Finding the strain along [001] under uniaxial stress that gives CsSnIBr2 (Amm2) a wanted band gap

At which strain along [001] under uniaxial stress does the band gap of CsSnIBr2 (Amm2) reach 0.33 eV, within 0.01 eV? We answer this with PBE+D3(BJ) calculations in CP2K. Keep in mind that runs can be done at -2, -1, 0, +1 and +2 % and nowhere in between.

Start with 0 %: the result is 0.30 eV. This is below the target, but one point does not give a direction. A second run at -2 % gives 0.25 eV. From the last two runs, a linear estimate puts the target at about +1.2 %. At +1 %, the nearest available setting, the result is 0.33 eV. That is close enough to the target of 0.33 eV, and we are done after three runs.